The question was which of 8 crystals that contain beryllium had a minimum direct gap of 7.3 eV, within 0.2 eV. We calculated the minimum direct gap one candidate at a time, with PBE in VASP 6.6.1. Before these calculations, the structures were relaxed with PBEsol.

Each candidate came with a known mean atomic mass, shown below.

| candidate | structure | mean atomic mass (u) |
|---|---|---|
| LiBeAs | P4/nmm | 30.3 |
| Be3CdSeS3 | R3m | 39.3 |
| Na2BeO2 | I4/mmm | 17.4 |
| ZnBeTe2 | P-4m2 | 82.4 |
| ZnBe2CdO4 | Pm | 32.5 |
| BeF2 | P3_121 | 15.7 |
| BeO | P4_2/mnm | 12.5 |
| Na2Be2O3 | P2_1/c | 16.0 |

We relied on a trend seen in crystals that contain beryllium. Where the mean atomic mass was higher, the minimum direct gap was mostly smaller. The next candidate was picked on that basis.

The first candidate was Be3CdSeS3. Its minimum direct gap came out as 1.1 eV.

Below the target. A crystal with a lower mean atomic mass was needed. We took BeO (12.5 u), which gave 7.3 eV.

That result lay within the tolerance. This was the crystal looked for, found after two runs.